Sought: which of 12 crystals of three elements has a band gap of 2.70 eV, within 0.10 eV. The band gap is calculated with HSEsol in VASP, one candidate at a time. The geometries used here come from an earlier relaxation with HSE06.

Listed below is the mean atomic mass of each candidate, known beforehand.

\begin{tabular}{lrr}
\hline
candidate & structure & mean atomic mass (u) \\
\hline
B2SbAs & Cm & 54.6 \\
CaTiO3 & I4/mcm & 27.2 \\
InAlN2 & Pna2\_1 & 42.5 \\
ZnSiAs2 & I-42d & 60.8 \\
Sc2GeTe4 & I-4m2 & 96.1 \\
HfGeO3 & cubic perovskite & 59.8 \\
SrTiO3 & I4/mcm & 36.7 \\
AgInTe2 & I-42d & 119.5 \\
KTlO & C2/m & 86.5 \\
NbAlO4 & P2\_12\_12 & 30.6 \\
BiVO4 & I4\_1/amd & 54.0 \\
InBiO3 & Cm & 74.4 \\
\hline
\end{tabular}

The choice was guided by earlier results for crystals of three elements: where the mean atomic mass is higher, the band gap is mostly smaller.

A first calculation, for B2SbAs, gives 1.22 eV.

Too low. Next comes CaTiO3, whose mean atomic mass is lower (27.2 u). Result: 3.74 eV.

The last two results, joined by a straight line, point to a mean atomic mass of about 38.5 u. Nearest among those left is SrTiO3 (36.7 u), which gives 3.27 eV.

From a straight line through the two latest results, a mean atomic mass of about 48.2 u is expected to meet the target. InAlN2, with 42.5 u, is nearest among the remaining ones. Result: 2.77 eV.

With this, a crystal matching the target of 2.70 eV is identified. The search ends here.